Candidate search for a given Fermi velocity among crystals that contain selenium

14 crystals that contain selenium are candidates. Goal: Fermi velocity 4.1 ×10⁵ m/s within 0.2 ×10⁵ m/s. The Fermi velocity of each is computed in turn with r2SCAN in the unnamed code.

Earlier calculations give the following values of mean nearest-neighbour distance for the candidates.

```
candidate          mean nearest-neighbour distance (Å)
CuPbSe2 (P4/mmm)                                2.7902
CdPtTeSe (P4/mmm)                               2.7895
InAgSe2 (R-3m)                                  2.8054
Cd2TeSe (R-3m)                                  2.9126
Sc2TeSe (R-3m)                                  2.7692
Sc2SeS (R-3m)                                   2.6185
In2TeSe (P4/mmm)                                3.0252
ZnPbSeS (P4/mmm)                                2.7797
GaHgTeSe (P4/mmm)                               2.9042
CdSnSe2 (P4/mmm)                                2.9225
InSe (rock salt)                                2.9304
Sc2PSe (R-3m)                                   2.6550
InAuSe2 (R-3m)                                  2.8047
CsSeN (Amm2)                                    2.1726
```

The choice relies on earlier results for crystals that contain selenium: where the mean nearest-neighbour distance is larger, the Fermi velocity is mostly higher. First candidate: GaHgTeSe. Its Fermi velocity is 8.9 ×10⁵ m/s. A candidate with a smaller mean nearest-neighbour distance should bring the value down. The next one is Sc2SeS, whose mean nearest-neighbour distance is 2.6185 Å, and it gives 4.1 ×10⁵ m/s. This crystal matches the target of 4.1 ×10⁵ m/s. The search ends after two runs.